# Searching crystals with the rock-salt structure for a set effective electron mass

Which of 9 crystals with the rock-salt structure had an effective electron mass of 0.52 mₑ, within 0.01 mₑ? We calculated one candidate after another with AM05 in Elk 10.4.9. The structures had been relaxed beforehand with PBEsol.

Earlier calculations had given the minimum direct gap for every candidate, as listed below.

| candidate | minimum direct gap (eV) |
|---|---|
| RbH | 2.8 |
| TlCl | 2.2 |
| SrSe | 2.7 |
| NaH | 4.6 |
| CaSe | 2.9 |
| TlBr | 2.0 |
| KH | 3.4 |
| MgSe | 2.6 |
| TlI | 1.9 |

We relied on a trend seen earlier for crystals with the rock-salt structure, where those with a larger minimum direct gap mostly also had a larger effective electron mass. The effective electron mass of MgSe, the first candidate, was 0.29 mₑ. To bring the value up, we picked KH, with a larger minimum direct gap of 3.4 eV, and obtained 0.51 mₑ. This crystal was the one sought, which ended the search.